To find the strain along [010] under uniaxial stress at which the maximum zone-centre phonon frequency without LO shift of Ta2O5 (Cmmm) comes to 877 cm⁻¹ within 4 cm⁻¹, we ran LDA calculations in SIESTA. The possible settings were -2, -1, 0, +1 and +2 %, and runs were restricted to these.

At 0 %, the first calculation gave 892 cm⁻¹.

The value was above the target. Since the direction was not yet known, we tried +2 % next and got 862 cm⁻¹.

Drawing a straight line through the last two results put the target near +1.0 %. The closest setting we could use was +1 %. It gave 875 cm⁻¹.

This was within the tolerance, so the search ended after three runs.